The aim is the thickness of a film with (010) faces at which SrN6 (Fddd) has an electron affinity of 1.61 eV (tolerance 0.02 eV). Runs were done with HSE06 in VASP 6.6.1. The setting can only take the values 5.7, 8.6, 11.5 and 14.4 Å.

The initial calculation at 8.6 Å gives 1.49 eV. That is too low, and one run does not show which direction helps, so I ran 14.4 Å as well: 1.62 eV. That is within the tolerance of the target, so the search stops here after two runs.